Which of the crystals that contain lead meets a target volume per atom

Here the question is which of 12 crystals that contain lead reaches a volume per atom of 14.99 Å³, within 0.80 Å³. We answer it by calculating one candidate after another with r2SCAN in GPAW 26.7.0. The following table gives the known mean atomic mass of all candidates.

```
candidate,structure,mean atomic mass (u)
CoCu2PbSe4,I-42m,88.64
PbO,rock salt,111.60
Cs2PbCl6,Fm-3m,76.19
PbZrO3,Amm2,69.28
Rb2PbClF6,Fm-3m,52.76
Cs2SnPbBrCl5,I4mm,84.89
ZrTiPb2O6,Amm2,64.95
CdPbSe2,I4/mcm,119.39
WMoPb2O8,I-4,68.52
Li2InPb,Heusler,83.97
NaPbSb,P4/nmm,117.32
PbSe,CsCl type,143.09
```

Earlier results for crystals that contain lead show that those with a higher mean atomic mass mostly have a larger volume per atom, and this guides the choice of the next candidate.

We begin with Li2InPb and obtain 20.72 Å³.

The value lies above the target, and ZrTiPb2O6, with a lower mean atomic mass of 64.95 u, comes next. The calculation yields 13.77 Å³.

A linear estimate calls for a mean atomic mass of about 68.29 u. The nearest candidate still untried is WMoPb2O8, at 68.52 u, and its result is 14.94 Å³.

The search therefore ends with this crystal, after three runs.